Which of the 10 crystals of two elements has a Young's modulus of 62.3 GPa, within 9.0 GPa, is found by calculating candidates in turn with PBEsol in VASP 6.6.1.

The following table lists the volume per atom of each candidate, known from earlier calculations.

| candidate | structure | volume per atom (Å³) |
|---|---|---|
| Au3Pt | Cu3Au type | 16.47 |
| MoB | I4_1/amd | 10.18 |
| Au8Pt | I4/mmm | 16.74 |
| Si11Sn | P-4m2 | 21.09 |
| AuS | zinc blende | 21.53 |
| NbP2 | C2/m | 15.60 |
| TiAl3 | Cmmm | 15.91 |
| PdSe2 | Pa-3 | 19.41 |
| MnCo | CsCl type | 11.07 |
| SiSn2 | I4_1/amd | 22.91 |

Within crystals of two elements, earlier results show that candidates with a larger volume per atom mostly have a lower Young's modulus. The next candidate is chosen accordingly.

For Au8Pt, the first candidate, the calculated Young's modulus is 82.8 GPa. The value is above the target. The next candidate, PdSe2, has a larger volume per atom of 19.41 Å³ and yields 67.8 GPa. This is the crystal that was looked for. The search took two runs.